# Which of the films that contain titanium reaches the wanted surface energy

Using the chgnet package with CHGNet 0.3.0, the workflow calculates the surface energy of 11 films that contain titanium one by one until it finds a value of 0.76 J/m², within 0.02 J/m².

Each candidate's mean nearest-neighbour distance has been calculated before, and the table below summarizes these results.

```
candidate      crystal structure    film  mean nearest-neighbour distance (Å)
Ti2O3(0001)                 R-3c   6.9 Å                               1.9227
TiSiGe(100)                 C2/m  13.7 Å                               2.5736
TiVO4(100)                 I-4m2   3.8 Å                               1.8550
TiSi2(110)                  Fddd   8.2 Å                               2.4740
TiNi(010)                 P2_1/m  11.9 Å                               2.4931
Ti2Pd3(001)                 Cmcm   6.8 Å                               2.6336
TiSi(001)                   Pnma   5.0 Å                               2.4520
TiTaCoRu(110)               P4mm   8.6 Å                               2.4764
TiO(100)                    C2/m  14.1 Å                               1.9681
TiPt8(001)                I4/mmm   5.9 Å                               2.7359
ZrTiN2(11-20)               R-3m   7.7 Å                               2.0869
```

For films that contain titanium, a larger mean nearest-neighbour distance has mostly been found together with a higher surface energy in earlier results. The search uses this to decide which candidate to calculate next.

The search starts with Ti2Pd3(001), and the calculation gives 0.96 J/m².

This is too high, so the next candidate should have a smaller mean nearest-neighbour distance. The choice is TiSi(001), whose mean nearest-neighbour distance is 2.4520 Å, and it gives 1.51 J/m².

For TiSi(001) the value moved away from the target, which the rule of thumb did not predict. The mean nearest-neighbour distance therefore does not decide the outcome alone, and the search continues. With the last result too high, Ti2O3(0001) is chosen next for its smaller mean nearest-neighbour distance of 1.9227 Å. Its calculation gives 0.76 J/m².

The result matches the target of 0.76 J/m² within the tolerance, so the search stops with this crystal.